The task here is to find the biaxial strain in the (10-10) plane at which ZnSiN2 (P3m1) has a mean nearest-neighbour distance of 1.782 Å, allowing 0.001 Å either way. The calculations use PBEsol in Quantum ESPRESSO. I can only run the calculation at the following settings: -1, 0, +1 and +2 %.

The first run, at -1 %, gives 1.771 Å.

My result is too low at this point. Since stretching a crystal usually moves its atoms apart, the next setting should be +1 %. It gives 1.782 Å. That is close enough to the target of 1.782 Å, and I stop after two runs.